We look for a crystal with a formation energy of −0.44 eV/atom, within 0.05 eV/atom, among 9 crystals that contain cadmium. Each candidate is calculated separately with LDA, using CP2K.

The following table lists the candidates together with their known mean atomic mass.

\begin{tabular}{lrr}
\hline
candidate & structure & mean atomic mass (u) \\
\hline
NaYCdN2 & P-4m2 & 50.46 \\
MnAlCdAgO4 & I-4 & 45.77 \\
Mg2ZnCdTe4 & Pm & 92.10 \\
Cd3PbS4 & Pm-3m & 84.08 \\
In2CdO4 & spinel & 58.01 \\
Mg2Zn2CdO5 & Cm & 37.18 \\
MgZn2Cd3Te6 & P31m & 104.82 \\
Cd2SnPb2S5 & R3m & 91.82 \\
Mg2ZnCd3Se2S4 & P3m1 & 61.45 \\
\hline
\end{tabular}

The search is guided by a trend seen in earlier results for crystals that contain cadmium, where a higher mean atomic mass mostly comes with a higher formation energy.

The search starts with Mg2Zn2CdO5. Its calculated formation energy is −1.95 eV/atom. As the result falls short of the target, we turn to a crystal with a higher mean atomic mass, namely Mg2ZnCdTe4 (92.10 u), which yields −0.59 eV/atom. The result lies below the target, so the next choice is MgZn2Cd3Te6, with a higher mean atomic mass of 104.82 u. This gives −0.45 eV/atom. This is the crystal the search was looking for, so no further candidates need to be checked.